Here I try to find, out of 9 crystals that contain germanium, one whose density is 7.4 g/cm³ within 0.1 g/cm³. Each candidate is calculated separately with LDA in CP2K 2026.2. For all candidates, the mean atomic mass is known in advance:

| candidate | structure | mean atomic mass (u) |
|---|---|---|
| Ni4SiGe3 | Pm | 60.1 |
| SiGe | P2_1/m | 50.4 |
| Mg3ZnSi2Ge2N8 | P1 | 28.2 |
| TiSiGe | C2/c | 49.5 |
| Ge2Bi2Te5 | P-3m1 | 133.5 |
| Si2GeSn | P-4m2 | 61.9 |
| Si7Ge3Pb2 | Cm | 69.1 |
| ZnCu2GeSe4 | I-42m | 72.6 |
| Si8Ge7C | F-43m | 46.6 |

In earlier results for crystals that contain germanium, the density mostly rises with the mean atomic mass, so a higher mean atomic mass points to a higher density. I picked candidates on that basis.

Si2GeSn comes first, and its density is 4.4 g/cm³. The last result falls short, so I turn to Ge2Bi2Te5, whose mean atomic mass of 133.5 u is higher. This gives 7.4 g/cm³. With this result, the search is complete. This is the crystal I was after.